### Finding the biaxial strain in the (110) plane at which AlP (zinc blende) reaches a target strain normal to the plane

The strain normal to the plane of AlP (zinc blende) is to reach -1.26 %, within 0.10 %, by a suitable choice of biaxial strain in the (110) plane. Calculations with PBE in VASP find it. The available settings are limited to -2.4, -1.2, +1.2 and +2.4 %.

A first run at +1.2 % yields -0.69 %. Because a crystal that is stretched in a plane usually gets thinner across it, a result that is too high calls for +2.4 % next. It gives -1.31 %. This is within the tolerance, and the search stops here, after two runs.